**Searching crystals of three elements for a wanted minimum direct gap**

The question is which of 10 crystals of three elements has a minimum direct gap of 4.6 eV, within 0.1 eV. The minimum direct gap is calculated for one candidate at a time with PBE in Quantum ESPRESSO.

For each candidate, the table below lists the formation energy from earlier calculations.

| candidate | structure | formation energy (eV/atom) |
|---|---|---|
| AlAuO2 | P6_3/mmc | -1.8520 |
| ScAlN2 | R3m | -1.3861 |
| Cd6Se5S | Cm | -0.6185 |
| Ca2PbBr6 | P-3m1 | -1.7107 |
| MgWO4 | P2/c | -2.4208 |
| CaCu2O2 | I4_1/amd | -1.3843 |
| LiBeBi | P4/nmm | -0.0385 |
| Mg2Hf3O8 | P6_3mc | -3.1447 |
| Cu7AuO4 | C2/m | -0.3334 |
| Si5Ge2C | I-4 | 0.0992 |

For crystals of three elements, earlier results suggest that a higher formation energy mostly goes with a smaller minimum direct gap, and the choice of candidates follows this.

First candidate: Ca2PbBr6, with a minimum direct gap of 3.4 eV. Since the value is too low, a lower formation energy is needed. MgWO4 has -2.4208 eV/atom and gives 3.4 eV. The value falls short, so I move to Mg2Hf3O8, where the formation energy is lower (-3.1447 eV/atom). It gives 4.6 eV. This is the crystal that was looked for, so the search ends here.